Which of 13 crystals that contain tantalum has a density of states near the Fermi level of 0.877 states/eV per atom, within 0.040 states/eV per atom? We calculated the density of states near the Fermi level with rVV10 in VASP 6.6.1, one candidate at a time. The crystal structures had been relaxed beforehand with r2SCAN.

Below, the candidates are listed with their known mean atomic mass.

```
candidate     structure  mean atomic mass (u)
Sr2TaSnO6        P4/mmm                  57.1
Ti2Ta3C5           C2/m                  69.9
TaNbRu2          P4/mmm                 119.0
Ta3V2C5            C2/m                  70.5
Ta3Nb2C5           C2/m                  78.9
Ta3Al2C5           C2/m                  65.7
Ta4W               I4/m                 181.5
TaV2        cubic Laves                  94.3
TaSiC2              R3m                  58.3
TaCo3Ru3Mo        P-4m2                  94.6
TiTaCo3Ru3        P-4m2                  88.6
HfTa2Nb2C5          R3m                  78.6
TaNbCo3Ru3        P-4m2                  94.2
```

Earlier results for crystals that contain tantalum show that those with a higher mean atomic mass mostly have a higher density of states near the Fermi level. We used this to guide the choice.

We began with Ti2Ta3C5, which gives 0.308 states/eV per atom.

The value is too low. The next candidate, TaNbRu2, has a higher mean atomic mass of 119.0 u and gives 0.858 states/eV per atom.

Its value matches 0.877 states/eV per atom within the tolerance, so this crystal is the one we looked for.